Here the target is a density of 8.03 g/cm³ for Lu2ScAlO6 (I4/m), within 0.02 g/cm³, and the quantity we vary is the pressure. Calculations are done with SevenNet-0 in SevenNet 0.13.0. Keep in mind that calculations are available only at 0, 3, 6 and 9 GPa, so the answer has to be one of these settings.

The first run, at 3 GPa, gives 7.90 g/cm³. So far the result is too low. Recall that pressure raises the density. Following that, we try 6 GPa next and obtain 8.02 g/cm³. That is close enough to the target of 8.03 g/cm³, and the search ends after two runs.